### Choosing the biaxial strain in the (0001) plane that gives ZrTiPb2O6 (R3m) a wanted band gap

Here the task is to find which biaxial strain in the (0001) plane gives ZrTiPb2O6 (R3m) a band gap of 2.50 eV, within 0.01 eV, and LDA calculations in CP2K 2026.2 do the work. Now, runs can be done at -1.6, -0.8, 0, +0.8 and +1.6 %, but not at any other setting.

The first run is at 0 %, and it comes out at 2.52 eV. We're too high, and we need a second point to see the trend, so we run at +0.8 %. The result is 2.55 eV. A straight line through the last two runs reaches the target at about −0.53 %. The nearest setting we can use is −0.8 %, and it gives 2.49 eV. This lands close enough to 2.50 eV, so we are done after three runs.